**Screening crystals of four elements for a target density**

Goal: find a crystal among 14 crystals of four elements with a density of 3.829 g/cm³ ± 0.300 g/cm³. Each candidate gets its own PET-OMat-S run in UPET. Each candidate's mean atomic mass is already available. The list:

```
candidate	structure	mean atomic mass (u)
La2MnNiS6	Fm-3m	58.38
MgCu2SiSe4	Pmn2_1	61.92
Sr2NiWO6	Fm-3m	51.38
MnGaNiPt	F-43m	94.61
ZrCr3CN3	P3m1	37.66
B4AsPN2	R3m	22.14
AlGaAsP3	P3m1	44.09
Mg2Zn2SeS3	Cm	44.32
TiNi2PtSi4	Pm	59.08
SrLi3AlTe4	P-43m	71.76
LaCrAsO	P4/nmm	70.46
TiTaNbC3	I4mm	59.63
TaFePb2O6	Fm-3m	74.72
K4ZnAsP	R3m	46.81
```

Guide for the choice: in earlier results for crystals of four elements, those with a higher mean atomic mass mostly also have a higher density.

1. First candidate: TiTaNbC3. Its density comes out at 9.009 g/cm³.
2. That's too high, so next is a crystal with a lower mean atomic mass: ZrCr3CN3, at 37.66 u. It gives 6.693 g/cm³.
3. The result is above the target, so the next candidate should have a lower mean atomic mass. B4AsPN2 has 22.14 u and comes out at 3.940 g/cm³.

So this crystal is the one, and no further candidates need checking.